The target is an elastic constant C11 of 291.6 GPa, within 10.0 GPa, among 12 crystals of space group R3m. Calculations with SevenNet-0 in SevenNet were done for one candidate at a time. The mean nearest-neighbour distance of each candidate is already known from earlier calculations and is listed in the table below.

```
candidate    mean nearest-neighbour distance (Å)
HfTiC2                                     2.077
K5AuCS                                     2.786
KVS2                                       2.624
GaIn6Sb7                                   2.834
Al4Sb3As                                   2.604
Cd3PbTe4                                   2.901
Ga2In3As3N2                                2.291
CaPt3PbO8                                  2.103
In7Au4Sb                                   2.887
ZrTaC                                      2.229
Ca2ClF3                                    2.382
AlGaO3                                     1.908
```

Among crystals of space group R3m, previous results show that the elastic constant C11 is mostly lower where the mean nearest-neighbour distance is larger, so the choice was guided by the mean nearest-neighbour distance.

1. First, HfTiC2 was calculated, and the result is 215.5 GPa.
2. As this is too low, a crystal with a smaller mean nearest-neighbour distance was needed, and AlGaO3, at 1.908 Å, gives 298.4 GPa.

Since this is within the tolerance, the search ended here with the crystal that was being looked for, having needed two runs.